**Search over pressure for a given mean nearest-neighbour distance of Ga4In4Se7S (P3m1)**

For Ga4In4Se7S (P3m1), we look for the pressure at which the mean nearest-neighbour distance equals 2.5355 Å within a tolerance of 0.0040 Å. The answer is found by running PBE+D3(BJ) calculations in GPAW at several settings. Because runs are possible only at 0, 2, 4 and 8 GPa, any setting outside this list lies beyond what the data set can address.

The first run, at 2 GPa, gives 2.5264 Å.

The result up to here was too low. Given that pressure usually brings the atoms closer together, the appropriate next setting was 0 GPa, and it gave 2.5481 Å.

No setting met the tolerance. 0 GPa and 2 GPa are neighbouring settings whose results lie on either side of the target of 2.5355 Å, but neither comes close enough. The closer of the two is 2 GPa, with 2.5264 Å, and a straight line between the two results reaches the target at about 1.2 GPa.